Matching a wanted ionisation energy within a set of films with (110) faces

Which of 10 films with (110) faces has an ionisation energy of 4.49 eV, within 0.10 eV? The ionisation energy is calculated for one candidate at a time, with PBEsol in the unnamed plane-wave code.

For each candidate, earlier calculations provide the band gap. These values are given in the table.

```
candidate        crystal structure                    film  band gap (eV)
Cs2PtH2Br4(110)                  –   8 Å, H at the surface          2.573
CdGeAs2(110)                 I-42d                  16.8 Å          0.519
BaSrBiCl(110)               P4/mmm                   6.6 Å          0.626
K2NaAlF6(110)                Fm-3m                   8.6 Å          5.495
Sc3In2N5(110)                 C2/m                   9.1 Å          0.744
SrPbF4(110)                      –  8 Å, Pb at the surface          4.394
Sr2HfSiO6(110)               Fm-3m                   5.5 Å          1.613
SnSiO4(110)                 C222_1                   5.1 Å          2.723
GaInP2(110)                 Pmn2_1                   7.1 Å          0.980
ZnTe(110)              zinc blende                   8.6 Å          1.853
```

Among films with (110) faces, a larger band gap mostly goes with a higher ionisation energy. This follows from earlier results and guides the search. Sc3In2N5(110) is the first candidate. It gives 4.03 eV. Since the value is too low, we move to a larger band gap. The candidate is GaInP2(110) (0.980 eV), which gives 4.45 eV. This crystal meets the target. The search took two runs.